# Which of the crystals of space group R-3m has the formation energy I need

I looked for a crystal among 12 crystals of space group R-3m with a formation energy of -1.29 eV/atom, give or take 0.07 eV/atom. Each candidate was calculated in turn with TPSS in VASP. The candidates, with their known mean atomic mass:

```
candidate,mean atomic mass (u)
Cd2SeS,84.0
KYS2,48.0
KSbS2,56.2
CdPbS2,95.9
CuBiF4,58.1
CuPF4,28.4
CuAsF4,35.7
AuPt,196.0
CdPbSe2,119.4
CuSbF4,43.5
InAlN2,42.5
CeTi,94.0
```

Earlier results for crystals of space group R-3m show that those with a higher mean atomic mass mostly have a higher formation energy. I used this to guide the choice.

I began with CeTi and got 0.28 eV/atom. Too high. I moved to CuPF4, whose mean atomic mass is lower at 28.4 u, and got -1.24 eV/atom. This crystal fits the target within the tolerance, and I stopped the search after two runs.